The question is this. At which share of Br replaced by Cl does the volume per atom of Zn2PBr (P3m1) reach 23.1 Å³, within 0.1 Å³? Calculations with r2SCAN+D4+SOC in the unnamed code will answer it. Calculations are available only at the following settings: 0, 33.3, 66.7 and 100 %.

We begin at 100 %. The result is 22.1 Å³. The value from the first run is too low. That run used the outermost setting, so nothing lies further in that direction. We therefore turn to 66.7 %, and obtain 22.6 Å³.

A straight line through the two latest results suggests about 33 %. Since 33.3 % is the nearest setting, we run there. It gives 23.1 Å³. The result is close enough to 23.1 Å³. The search is complete after three runs.